**Selection of a crystal with a target ionisation energy from sheets that contain titanium**

An ionisation energy of 6.278 eV, within 0.040 eV, was sought among 8 sheets that contain titanium by calculating one candidate at a time with r2SCAN+rVV10 in VASP 6.6.1. The geometries were taken from an earlier relaxation with PBE+D3(BJ). Earlier calculations have provided the band gap for each candidate. These values are given below.

| candidate | form | band gap (eV) |
|---|---|---|
| TiSn3Se8 | 2 layers | 0.4 |
| TiSeS | single layer | 0.8 |
| TiBr3 | single layer | 0.5 |
| HfTiSe2S2 | single layer | 0.2 |
| TiBrN | single layer | 0.9 |
| TiCl3 | 2 layers | 0.3 |
| TiSn2S6 | 2 layers | 0.8 |
| TiIrBr6 | single layer | 0.6 |

The selection was guided by earlier results for sheets that contain titanium, in which a larger band gap is mostly accompanied by a higher ionisation energy. The search was begun with HfTiSe2S2, for which 5.698 eV was obtained. A crystal with a larger band gap was needed after this low value, and TiSn3Se8, at 0.4 eV, was calculated, giving 6.278 eV. This crystal is thus the one that was looked for, and no further candidates were calculated.